The task is to find the pressure at which Ga2TeSe (P-6m2) has a lattice parameter a of 3.8898 Å. A result within 0.0040 Å counts. We use PBEsol+D3 in SIESTA 5.4.2. Keep in mind that we cannot pick any setting we like. Runs exist for 0, 1, 2, 3 and 4 GPa and nothing else.

The first run is at 0 GPa. It gives 3.9411 Å. We are too high at the moment. Recall that pressure usually shortens the lattice parameters. This points us to 2 GPa, which gives 3.8912 Å. The result lies within the tolerance. The search is over after two runs.